## A target band gap among films that contain lithium

This part records a search among 9 films that contain lithium for a band gap of 2.0 eV, within 0.2 eV. Each candidate was calculated on its own with r2SCAN in VASP 6.6.1. Each candidate's mean nearest-neighbour distance is known from earlier calculations and is given in the following table.

\begin{tabular}{lrrr}
\hline
candidate & crystal structure & film & mean nearest-neighbour distance (Å) \\
\hline
Li2SO4(100) & P2\_1/c & 8.1 Å & 1.5951 \\
CaLiN(010) & Pnma & 5.4 Å & 2.0880 \\
Li2Se(110) & antifluorite & 17.0 Å & 2.5561 \\
LiMgAs(110) & half-Heusler & 4.4 Å & 2.5724 \\
NaLi(110) & – & 10 Å, Na at the surface & 2.9651 \\
LiSc2Pt(110) & Heusler & 4.6 Å & 2.6933 \\
LiScO2(001) & P4\_12\_12 & 9.9 Å & 1.9285 \\
Li2O(111) & antifluorite & 13.2 Å & 1.9637 \\
LiMgPdSn(110) & F-43m & 9.1 Å & 2.7155 \\
\hline
\end{tabular}

In my earlier results for films that contain lithium, those with a larger mean nearest-neighbour distance mostly have a smaller band gap. I used this to guide the choice, but only within films that contain lithium. I calculated Li2Se(110) first. The result was 3.6 eV. Since the result was too high, the next candidate needed a larger mean nearest-neighbour distance. I chose LiMgPdSn(110), with 2.7155 Å, and got 0.0 eV. From a linear estimate through the last two results, the target lies near a mean nearest-neighbour distance of 2.6269 Å. The closest remaining candidate is LiMgAs(110), at 2.5724 Å. It gave 2.0 eV. With this result within the tolerance, the search is over after three runs, and this is the crystal I was after.